Tuning the density of PtMo (WC type) by varying the biaxial strain in the (0001) plane

Using SIESTA with PBEsol, we search for the biaxial strain in the (0001) plane at which the density of PtMo (WC type) equals 16.509 g/cm³ within 0.030 g/cm³. The set of available settings is limited to -3, -2, -1 and 0 %.

At 0 %, the first calculation gives 16.084 g/cm³.

The value so far is too low. Since stretching a crystal usually lowers its density, the next setting should be −1 %, which gives 16.294 g/cm³.

From a straight line through the two most recent points, the target lies near −2.0 %. At −2 %, the nearest available setting, the result is 16.514 g/cm³.

The target of 16.509 g/cm³ is reached at −2 %, which gives 16.514 g/cm³. This took three runs.

For reference, all of the runs are collected in the following table in the order they were made.

<table>
<tr><th>strain (%)</th><th>density (g/cm³)</th></tr>
<tr><td>0</td><td>16.084</td></tr>
<tr><td>−1</td><td>16.294</td></tr>
<tr><td>−2</td><td>16.514</td></tr>
</table>